Finding a crystal with a set band gap among crystals of space group C2/m that contain nitrogen

This search asks which of 8 crystals of space group C2/m that contain nitrogen has a band gap of 0.682 eV, within 0.030 eV. We calculate the band gap with TPSS in VASP 6.6.1, one candidate at a time. The crystal structures come from an earlier relaxation with PBE. The table below lists the mean atomic mass of each candidate, which is already known.

| candidate | mean atomic mass (u) |
|---|---|
| ScInN2 | 46.9 |
| WN | 98.9 |
| Sc4Al3N7 | 25.6 |
| Zr4HfTa2N7 | 71.7 |
| Zr4HfNb2N7 | 59.1 |
| Y2Sc4AlN7 | 34.5 |
| YSc4Al2N7 | 30.1 |
| Ti4CrWN6 | 42.6 |

In earlier results, crystals of space group C2/m that contain nitrogen whose mean atomic mass is higher mostly show a band gap that is smaller. The choice of candidates relies on this.

The first candidate is Zr4HfTa2N7, with a band gap of 0.000 eV. Too low, so we choose YSc4Al2N7, whose mean atomic mass is lower at 30.1 u. Its result is 0.441 eV. That is too low, so the next candidate has a lower mean atomic mass: Sc4Al3N7, at 25.6 u. It gives 0.674 eV. With this result inside the tolerance, the search is complete.